Find the share of Sc replaced by Y for which the shear modulus of ScN (rock salt) equals 152.1 GPa, within 2.0 GPa. The calculations use PBEsol and run in VASP. The runs can be done at 0, 25, 50, 75 and 100 %. No other settings are possible.

First, a run at 100 %. This gives 128.4 GPa. Since the first run sits at the end of the range and gives a value that is too low, only one direction is open. We try 50 %. This gives 140.9 GPa.

By a linear estimate, the target is reached at about 5 %. We take 0 %, the nearest setting. The run gives 166.5 GPa. A straight line through the last two runs reaches the target at about 28 %. The nearest setting available is 25 %. It gives 150.9 GPa. This value is close enough to the target of 152.1 GPa. The search stops here.